The aim is to find which of 14 crystals of space group Cm has a minimum direct gap of 1.17 eV, within 0.06 eV. The minimum direct gap is calculated with HSE06@PBE in GPAW 26.7.0, one candidate at a time. Structural relaxation was done separately, with PBE+D3(BJ), before the properties were calculated.

The table lists each candidate together with its mean atomic mass, which is already known.

```
candidate      mean atomic mass (u)
Sn3Se2S4                       71.4
Mo4Se7S                        80.7
ZrHfSeS3                       74.1
MgHgBr2Cl2                     75.9
WMo2Se2S4                      73.5
GeSnSe2S2                      68.9
Hf4Se5S3                      100.4
CdSn5O6                        66.8
Al2SbBr                        63.9
InBi2SbTe3Se3                 127.4
Ga3In3Se4S2                    77.8
Bi4Te3S3                      131.5
Bi3SbTe5Se                    146.6
Mo3Se2S4                       63.8
```

Earlier results for crystals of space group Cm show that those with a higher mean atomic mass mostly have a smaller minimum direct gap. This guides the choice of candidates.

The calculation for InBi2SbTe3Se3, the first candidate, gives 0.55 eV. The value falls short of the target. The next choice is Hf4Se5S3, which has a lower mean atomic mass of 100.4 u, and the calculation gives 1.16 eV. That result is within the tolerance, so this is the crystal that was sought.